Looking through point defects in crystals that contain antimony for the right change in volume per atom

To find which of 10 point defects in crystals that contain antimony has a change in volume per atom within 0.2 % of -7.0 %, I calculated the candidates in turn with PBE+D3(BJ), using GPAW 26.7.0.

From earlier calculations, the distance to the site's neighbours of each candidate is already known:

```
candidate    crystal structure                                                                defect  mean distance to neighbours (Å)
Sb2Te2Se                  R-3m                                                                 25% I                           3.2062
BaCdSbF                 P4/nmm                                                                25% Te                           2.9987
PbBi2Sb2Te7               P3m1                                            Cd-doped, cell of 36 atoms                           3.0457
In2Sb2Te5Se                 Cm                                                                20% Bi                           3.0940
BiSbTe2Se                   Pm                                                                 25% P                           2.7141
SbSeI                     Pnma                                                                25% Mg                           2.7614
BiSbS3                      Cm                                            Pb-doped, cell of 30 atoms                           2.7540
Al3Sb2As                  P3m1                                                                25% Si                           2.4876
Sb2S3                     R-3m  Bi-doped, +1.5% biaxial strain in the (0001) plane, cell of 35 atoms                           3.0125
Bi2Sb2Te5S                  Cm                                            Ge-doped, cell of 30 atoms                           2.9812
```

I chose with one rule in mind: for point defects in crystals that contain antimony, earlier results show the distance to the site's neighbours and the change in volume per atom mostly rise together, so a larger distance to the site's neighbours points to a larger change in volume per atom.

The first candidate was Sb2Te2Se with 25% I. Its change in volume per atom is 3.0 %. The result exceeded the target, and a candidate with a smaller distance to the site's neighbours was chosen, BiSbTe2Se with 25% P at 2.7141 Å. This gave -7.0 %. That makes this the crystal I was after, matching -7.0 % closely enough.